Runs with PBE in VASP are used to locate the strain along [001] under uniaxial stress at which the density of Li3AlMo2As2O14 (P-1) equals 4.01 g/cm³, within 0.01 g/cm³. The calculations can be done at -2.4, -1.2, 0, +1.2 and +2.4 % and at no other settings.

Starting at 0 %, the result is 3.99 g/cm³. The value is too low. Stretching a crystal usually lowers its density, so the search moves to -2.4 %, which gives 4.05 g/cm³.

A straight line through the last two runs reaches the target at about -0.8 %. Nearest available setting -1.2 %: 4.02 g/cm³. That meets the target 4.01 g/cm³ within tolerance. Search stopped after three runs.